Tuning the density of Ga3Sb2As (Imm2) by adjusting the biaxial strain in the (001) plane

The aim here is to find the biaxial strain in the (001) plane at which Ga3Sb2As (Imm2) has a density of 5.324 g/cm³, give or take 0.006 g/cm³, using calculations with PBE+D3(BJ) in SIESTA. Only certain settings are open to the calculations here, namely 0, +0.8, +1.6 and +2.4 %.

We begin at 0 %, which yields 5.369 g/cm³. So far the value is too high. Since stretching a crystal usually lowers its density, the next setting to try is +1.6 %, which gives 5.282 g/cm³. If the last two results are joined by a straight line, the target lies at about +0.83 %. The nearest setting available, +0.8 %, gives 5.323 g/cm³. That lies within the tolerance, and no further runs are needed.